This search covers 8 crystals of three elements and looks for an effective hole mass of 0.56 mₑ within 0.02 mₑ, using r2SCAN as implemented in VASP for one candidate after another. Before these calculations, all structures had been relaxed with rev-vdW-DF2.

The following table collects the minimum direct gap of the candidates from earlier calculations.

| candidate | minimum direct gap (eV) |
|---|---|
| Ge7SnSe8 (Cm) | 1.1 |
| Ge4Te3S (Pm) | 0.4 |
| ZrTi2S6 (P-3m1) | 0.6 |
| ZnSnS2 (R3m) | 1.5 |
| ZrSn2S6 (P-3m1) | 1.8 |
| ZrPtS4 (P2/m) | 1.1 |
| SrSnO2 (P2_1/m) | 2.1 |
| GeSnS2 (Pmc2_1) | 1.4 |

Earlier results tell us that for crystals of three elements, the effective hole mass is mostly larger when the minimum direct gap is larger. That guides the choice here.

We begin with Ge4Te3S and obtain 0.09 mₑ.

Below target, so we go to ZrTi2S6, whose minimum direct gap is larger at 0.6 eV. Result: 0.56 mₑ.

That is within the tolerance, so this is the crystal we were looking for.